At which strain along [110] under uniaxial stress does ZnSe (zinc blende) have a minimum direct gap of 2.299 eV? A deviation of up to 0.010 eV is accepted. The search uses HSE06 calculations run in VASP. Before these calculations, all structures were relaxed with r2SCAN. Runs are possible only at the following settings: 0, +1.5, +3 and +4.5 %.

A first run at +1.5 % gives 2.368 eV.

This value is too high. One run does not show which way to go. A second run is therefore made at 0 %. It gives 2.437 eV.

A straight line through the last two runs reaches the target at about +3.0 %. The nearest available setting is +3 %. It gives 2.300 eV.

This matches the target of 2.299 eV closely enough. The search ends.